### Selection by minimum direct gap within a set of crystals that contain gallium

This search covers 9 crystals that contain gallium. The target is a minimum direct gap of 0.8 eV, within 0.1 eV. SCAN+rVV10 calculations in VASP 6.6.1 are run for one candidate at a time.

The table below lists the mean atomic mass of each candidate, which is already known.

```json
[
  {"candidate": "Al2GaAs3", "structure": "Imm2", "mean atomic mass (u)": 58.08},
  {"candidate": "GaBN2", "structure": "P-4m2", "mean atomic mass (u)": 27.14},
  {"candidate": "AgGaS2", "structure": "P3m1", "mean atomic mass (u)": 60.43},
  {"candidate": "AlGaSe2", "structure": "I4/mcm", "mean atomic mass (u)": 63.66},
  {"candidate": "Al3GaSb4", "structure": "P-43m", "mean atomic mass (u)": 79.71},
  {"candidate": "AlGaTlP3", "structure": "P3m1", "mean atomic mass (u)": 65.67},
  {"candidate": "Al2GaInN4", "structure": "P3m1", "mean atomic mass (u)": 36.82},
  {"candidate": "Al5GaSb6", "structure": "P-4m2", "mean atomic mass (u)": 77.93},
  {"candidate": "Al5GaP6", "structure": "P-4m2", "mean atomic mass (u)": 32.54}
]
```

Among crystals that contain gallium, a higher mean atomic mass mostly goes with a smaller minimum direct gap. The search uses this rule to choose the next candidate. Candidate one is AgGaS2. Its calculated minimum direct gap is 1.5 eV. The result exceeds the target. So we choose Al5GaSb6, whose mean atomic mass is higher at 77.93 u. Its result is 1.1 eV. This is too high. A crystal with a higher mean atomic mass is next: Al3GaSb4, with 79.71 u. It gives 0.8 eV. The tolerance is met by this crystal. The search took three runs in total.